The question was which of 15 crystals of three elements would reach a maximum zone-centre phonon frequency without LO shift of 302.42 cm⁻¹, to within 20.00 cm⁻¹. To answer it, the maximum zone-centre phonon frequency without LO shift was calculated for one candidate after another with rVV10, using the unnamed code.

Before the search, the volume per atom of each candidate was collected from earlier calculations:

| candidate | volume per atom (Å³) |
|---|---|
| In4BiSb3 (I4mm) | 30.830 |
| H10C15O2 (P-1) | 9.272 |
| In2SeS (R3m) | 28.893 |
| NbSbSe4 (P-6m2) | 25.128 |
| Ge7SnS8 (Cm) | 22.712 |
| NbSnS4 (P-6m2) | 21.498 |
| ZnGeO2 (P4mm) | 15.182 |
| GeSnBr4 (P4/nmm) | 38.188 |
| ZrSnSe4 (P-3m1) | 26.644 |
| Ga2TeSe (P-6m2) | 28.523 |
| MgSnS2 (P4/nmm) | 26.781 |
| Sc2Ge2S5 (P-3m1) | 21.401 |
| Zr2TiTe6 (C2/m) | 30.289 |
| In2Ge2S5 (P-3m1) | 22.759 |
| SiGeO4 (I4_1/a) | 11.351 |

Among crystals of three elements, a larger volume per atom had mostly come with a lower maximum zone-centre phonon frequency without LO shift in earlier results, so this trend was followed when picking candidates.

First, ZrSnSe4 was calculated, giving a maximum zone-centre phonon frequency without LO shift of 239.75 cm⁻¹. The value was too low. The next candidate therefore had a smaller volume per atom: In2Ge2S5, with 22.759 Å³, which gave 300.69 cm⁻¹. This crystal was therefore the one sought, found after two runs.